This section searches 10 crystals with the bcc structure for an elastic constant C11 of 158.2 GPa within 20.0 GPa, calculating one candidate after another with PBE in GPAW.

For each candidate, the volume per atom is available from earlier calculations. The values are these:

| candidate | volume per atom (Å³) |
|---|---|
| Rb | 90.69 |
| Cs | 116.57 |
| Sc | 24.78 |
| Pd | 15.43 |
| Ba | 63.49 |
| Ca | 42.27 |
| Au | 18.21 |
| Tl | 31.01 |
| Mo | 15.78 |
| W | 16.11 |

Earlier results for crystals with the bcc structure show that those with a larger volume per atom mostly have a lower elastic constant C11. This guides the choice of the next candidate.

Ca is calculated first. Its elastic constant C11 is 14.2 GPa.

Since the value lies below the target, Pd is chosen for its smaller volume per atom of 15.43 Å³. It yields 148.9 GPa.

The tolerance is met, and this crystal is the one looked for. The search took two runs.